There are 11 crystals of space group P2/m to choose from. We look for one with a mean nearest-neighbour distance of 2.58 Å, within 0.02 Å, calculating one candidate at a time with PBE+D3(BJ) in GPAW. The mean atomic mass of every candidate is already known. The table lists it.

| candidate | mean atomic mass (u) |
|---|---|
| BiSbTeSe2 | 123.26 |
| ZrTiSn2S8 | 52.75 |
| VPt3Se8 | 105.66 |
| HfSeS | 96.51 |
| WMoS4 | 68.01 |
| ZrTiTe4 | 108.25 |
| ZrTiSn2Te8 | 116.44 |
| YCuCl4 | 49.04 |
| PtWS4 | 84.53 |
| ZrTiSn2Se8 | 84.02 |
| Sb4Te3Se3 | 110.68 |

In earlier results for crystals of space group P2/m, the mean atomic mass and the mean nearest-neighbour distance mostly rise together, so a higher mean atomic mass points to a larger mean nearest-neighbour distance. This rule informs the choice.

A first calculation for PtWS4 gives a mean nearest-neighbour distance of 2.40 Å. The value lies below the target. A higher mean atomic mass is called for, and ZrTiTe4, at 108.25 u, gives 2.79 Å. The last two results define a straight line. It reaches the target at a mean atomic mass of roughly 95.48 u, so HfSeS, at 96.51 u, is next. Its value is 2.58 Å. With this result the target is met within the tolerance. This crystal is the answer, and the search took three runs.